Calculations with PBE in VASP were used to find the biaxial strain in the (001) plane that brings the band gap of ZrHfSi2O8 (I-4m2) to 4.67 eV within 0.01 eV. The computed settings are restricted to -0.8, 0, +0.8 and +1.6 %.

The first run, at +1.6 %, gives 4.54 eV. An end setting was used first and its value is too low. Only one side is left to search, and +0.8 % comes next, with 4.61 eV.

From a straight line through the previous two runs, the target is expected at about +0.11 %. The next run was therefore made at 0 % and gives 4.67 eV. The deviation from the target of 4.67 eV is within the tolerance, and the search ends after three runs.